# Ga4SbAs2P (Pm): the density as a function of the biaxial strain in the (100) plane

This search looks for the biaxial strain in the (100) plane at which the density of Ga4SbAs2P (Pm) equals 4.950 g/cm³, with a tolerance of 0.006 g/cm³. The calculations are done with PET-OMat-S in UPET. Calculations are available only at -1.5, -1, -0.5 and 0 %.

The first run, at 0 %, gives 4.912 g/cm³.

So far the result is too low. It is known that stretching a crystal usually lowers its density. The search therefore moves to -0.5 %, which gives 4.948 g/cm³.

The search ends here, after two runs. The result is within the tolerance.